The question is which share of Br replaced by I brings the volume per atom of CuBr (zinc blende) to 24.002 Å³, within 0.200 Å³. Calculations with PET-OMAD-S in UPET 0.3.1 answer it. The available settings are limited to 0, 25, 50, 75 and 100 %.

Run 1 at 75 % yields 25.236 Å³.
The value is too high, and one run does not show the direction. A second run at 25 % gives 22.932 Å³.
A straight line through the last two runs reaches the target at about 48 %. The nearest available setting, 50 %, gives 24.076 Å³.
This meets the target of 24.002 Å³ within tolerance, so no further runs are needed.